**Share of Te replaced by Se required for a given density of AgTe3 (Im-3m)**

Target: a density of 7.201 g/cm³ for AgTe3 (Im-3m), within 0.020 g/cm³. Variable: share of Te replaced by Se. Method: PET-OMAD-S in UPET 0.3.1. The settings at which a run can be performed are 0, 33.3, 66.7 and 100 %, and no intermediate values are available.

A first calculation at 100 % gives 7.016 g/cm³. The first run used the outermost setting and gave a value that is too low. Only settings on one side remain, so the next run uses 33.3 %. It gives 7.341 g/cm³. A straight line through the two latest results gives about 62 %. The nearest setting that can be used is 66.7 %. It gives 7.188 g/cm³. That lies within the tolerance, so no further run is needed. Total: three runs.